The task is to find the biaxial strain in the (001) plane at which NbMoCN (C2) has a volume per atom of 10.465 Å³, give or take 0.020 Å³. We use rSCAN in VASP and try one setting after another. Only -3, -2, -1 and 0 % are available as settings for the runs, and any answer must be chosen from among them.

A first run at 0 % gives us 10.614 Å³. Since the result so far is too high and since stretching a crystal usually gives it more volume, the sensible next step is −1 %. Running it gives 10.471 Å³. This is close enough to 10.465 Å³ to count as a match, so no further runs are needed. In total we made two runs.